The question is which of 13 crystals that contain strontium reaches a density of 6.81 g/cm³, within 0.20 g/cm³. I compute the candidates one by one with PBEsol in SIESTA. Each candidate's mean atomic mass is known beforehand and appears below.

```
candidate                  mean atomic mass (u)
Rb5Sr2Bi3 (I4/mmm)                        123.0
SrAgBi (P6_3/mmc)                         134.8
SrCuAuGe2 (I-4m2)                          98.7
Sr5AlAg4 (P4/mmm)                          89.7
Sr2ZrHfO6 (I4/m)                           54.1
BaSrF4 (R-3m)                              50.2
SrIn (CsCl type)                          101.2
SrLiAl (P6_3/mmc)                          40.5
SrLiSn (P6_3/mmc)                          71.1
Sr2HgN2 (I4/mmm)                           80.8
SrMg3 (P6_3/mmc)                           40.1
SrHfO3 (cubic perovskite)                  62.8
Sr5AlIn4 (P4/mmm)                          92.4
```

My choice was guided by earlier results for crystals that contain strontium. In these, a higher mean atomic mass mostly comes with a higher density. I start with SrHfO3, whose density comes out at 7.57 g/cm³. To bring the value down, I pick BaSrF4, with a lower mean atomic mass (50.2 u), and get 4.72 g/cm³. A linear estimate from the last two results points to a mean atomic mass near 59.4 u. The closest remaining candidate is Sr2ZrHfO6, at 54.1 u, which gives 6.61 g/cm³. This is the crystal I was looking for.